A target transverse speed of sound among crystals of space group Pmm2

The aim is to find, among 15 crystals of space group Pmm2, one with a transverse speed of sound of 1.19 km/s, within 0.08 km/s. Candidates are calculated one after another with SevenNet-l3i5 in SevenNet.

Previous calculations provide the mean nearest-neighbour distance for all candidates:

| candidate | mean nearest-neighbour distance (Å) |
|---|---|
| SiGe | 2.4017 |
| Si7Ge | 2.3756 |
| RhRu11 | 2.6589 |
| Cu5AuSn2 | 2.6659 |
| Al4As3P | 2.4291 |
| Cu3Pd3Sn2 | 2.6972 |
| Zn2Cd2TeSe3 | 2.5720 |
| Ag3Pd3Sn2 | 2.8311 |
| ZnCdTeSe | 2.6098 |
| Zn3HgTe3S | 2.5557 |
| Au3Pd3Sn2 | 2.8346 |
| Co6Si5Ge | 2.3283 |
| SrZr2SnO6 | 2.1445 |
| WMoN2 | 2.1947 |
| TiNbW2Si4 | 2.5831 |

For crystals of space group Pmm2, earlier results show that the transverse speed of sound is mostly lower where the mean nearest-neighbour distance is larger. This helps in choosing which candidate to try. For a start, Zn2Cd2TeSe3 is taken. Its transverse speed of sound is 1.78 km/s. The result is above the target. A crystal with a larger mean nearest-neighbour distance is next, Cu5AuSn2 at 2.6659 Å, and it gives 1.23 km/s. The result meets the target value 1.19 km/s. This crystal is the one sought, found after two runs.